# Which thickness of a film with (010) faces gives AlGa2InP4 (Cm) the ionisation energy we want

The task is to find the thickness of a film with (010) faces at which AlGa2InP4 (Cm) has an ionisation energy of 5.96 eV, within 0.02 eV. I use HSE06@PBE calculations in GPAW for it. These values use structures that I first relax with PBE. The available runs cover 4, 5.9, 7.9 and 9.9 Å, with nothing in between.

At 4 Å, the first run comes out at 6.24 eV. The first run was made at an extreme of the available settings, and the value obtained was too high. Only the settings on one side therefore remain, and 5.9 Å is taken next. It gives 6.07 eV. The last step goes the right way but not far enough, so I move on to 7.9 Å. It gives 5.96 eV. That is within the tolerance, and the search stops here.